### Strain along [001] under uniaxial stress and the mean nearest-neighbour distance of Al6AsP5 (Cm)

The task for Al6AsP5 (Cm) is to find the strain along [001] under uniaxial stress that brings its mean nearest-neighbour distance to 2.3739 Å, within 0.0009 Å, using r2SCAN calculations in VASP 6.6.1. We can run at -2, -1, 0, +1 and +2 %, with nothing in between.

First run at +2 %: 2.3793 Å. Because stretching a crystal usually moves its atoms apart, a value that is too high means stepping toward 0 %. Result: 2.3742 Å. This meets the tolerance. Search finished.